At which biaxial strain in the (001) plane does the volume per atom of HfO2 (P4_2/nmc) reach 11.47 Å³ within 0.03 Å³? Determined by calculations with SevenNet-0 in SevenNet. Only the settings 0, +1, +2 and +3 % are available for runs.

Run 1 at +2 %: 11.64 Å³. The result is too high, and stretching a crystal usually gives it more volume. The search therefore continues with +1 %, giving 11.45 Å³. The search is complete after two runs, as this result lies within tolerance.